**Searching crystals that contain antimony for a target transverse speed of sound**

The question is which of 10 crystals that contain antimony has a transverse speed of sound of 2.49 km/s, to within 0.05 km/s. We answer it with SevenNet-l3i5 calculations in SevenNet 0.13.0, one candidate at a time.

The following table gives the volume per atom of each candidate as obtained in earlier calculations.

\begin{tabular}{lrr}
\hline
candidate & structure & volume per atom (Å³) \\
\hline
AlGaIn2Sb4 & P-4m2 & 33.15 \\
GaSbO4 & P3\_121 & 16.38 \\
Pb2SbAs3O12 & P312 & 13.77 \\
InPtRuSb & Cm & 19.65 \\
Ga4InSb5 & Cm & 30.93 \\
PbSbAsO6 & P312 & 14.27 \\
Al4Sb2AsP & R3m & 26.03 \\
TaNb3Zn2Ge4Sb2 & I4mm & 18.48 \\
BiSbTe3 & Cc & 35.60 \\
NaLi2Sb & Heusler & 20.02 \\
\hline
\end{tabular}

For crystals that contain antimony, earlier results link a larger volume per atom to a lower transverse speed of sound in most cases, which directs the search.

The search begins with Al4Sb2AsP, which yields 2.65 km/s. The value exceeds the target, and we choose AlGaIn2Sb4, whose volume per atom is larger at 33.15 Å³. It gives 1.70 km/s. This is too low, so we turn to a crystal with a smaller volume per atom: Ga4InSb5, with 30.93 Å³, gives 1.74 km/s. Search terminated without result. From the results so far and the search rule, the sought crystal should have a volume per atom between 26.03 Å³ and 30.93 Å³. None of the untried candidates falls in this interval. Closest value obtained: 2.65 km/s, for Al4Sb2AsP.